Target: an elastic constant C33 of 193.00 GPa (within 6.00 GPa) among 8 crystals of space group R3c. Candidates are calculated one at a time with SevenNet-0+D3(BJ) using SevenNet.

For each candidate, the mean nearest-neighbour distance is known from earlier calculations:

```
candidate  mean nearest-neighbour distance (Å)
NaSbS3                                   2.500
AlInO3                                   1.938
LiNbO3                                   1.931
NaVS3                                    2.254
ScAlO3                                   1.914
ZrCdO3                                   2.110
NaTaS3                                   2.373
NaNbS3                                   2.376
```

Within crystals of space group R3c, earlier data link a larger mean nearest-neighbour distance with a lower elastic constant C33 in most cases. This guides the choice, and the rule is not applied beyond crystals of space group R3c.

A first calculation for ScAlO3 yields 250.69 GPa.

The next candidate, ZrCdO3, has a larger mean nearest-neighbour distance of 2.110 Å and gives 195.39 GPa.

With this result the crystal meets the target of 193.00 GPa, after two runs in all.